The question is which of 13 crystals of space group I-4m2 has a formation energy of −0.7803 eV/atom, within 0.1000 eV/atom. The formation energy is calculated for one candidate at a time with PBEsol in the unnamed code.

From earlier calculations, the mean nearest-neighbour distance of each candidate is already known:

| candidate | mean nearest-neighbour distance (Å) |
|---|---|
| InAu2Pd | 2.89 |
| In2CuSbSe2 | 2.56 |
| ErNbO4 | 2.01 |
| Si2GeSnC2 | 2.07 |
| HfCoNiSi2 | 2.36 |
| MgHg4S5 | 2.52 |
| Cu2AgPt | 2.66 |
| GeSb2Te4 | 2.97 |
| CoCuRhMo | 2.57 |
| Th2SiGeO8 | 1.81 |
| Hf2NbMoN4 | 2.20 |
| NbAl2Ni | 2.67 |
| PtGe | 2.55 |

To choose the next candidate, it helps that for crystals of space group I-4m2 a larger mean nearest-neighbour distance has mostly gone with a higher formation energy in earlier results. I started with PtGe, whose formation energy comes out as −0.0887 eV/atom. Since the result is too high, I moved to a crystal with a smaller mean nearest-neighbour distance, namely HfCoNiSi2 (2.36 Å), which gives −0.8087 eV/atom. With this result the crystal counts as a match for −0.7803 eV/atom, and no further candidates need to be checked.